What we want is the share of Pb replaced by Sn at which FePdPb4 (I422) has a density of states near the Fermi level of 0.674 states/eV per atom, give or take 0.008 states/eV per atom. To find it, we run PBE calculations in SIESTA 5.4.2. Before any of these calculations, the crystal structures had been relaxed with PBEsol, which is another method. Our options for the calculation are 0, 25, 50, 75 and 100 %. Any answer has to be one of these.

The first run, at 0 %, gives 0.733 states/eV per atom. Look at where we started: an end of the range, and the value was already too high. Only one direction is left, so we go to 25 %, which gives 0.702 states/eV per atom. From a linear estimate based on the last two runs, the target should be near 48 %, so the next run is at 50 %, the nearest available, giving 0.670 states/eV per atom. That is within the tolerance, so we stop.